Search over pressure for a set lattice parameter a in Al2BN3 (P6_3mc)

Question: which pressure brings the lattice parameter a of Al2BN3 (P6_3mc) to 2.9289 Å, within 0.0030 Å? Method: PBEsol in VASP. The settings that can be computed are 0, 4, 8 and 12 GPa.

Starting at 0 GPa gives a value of 2.9478 Å. The last result was too high. The choice of the next setting follows from the fact that pressure usually shortens the lattice parameters. That setting is 4 GPa. It yields 2.9298 Å. The result meets the target within the tolerance. No further runs are needed.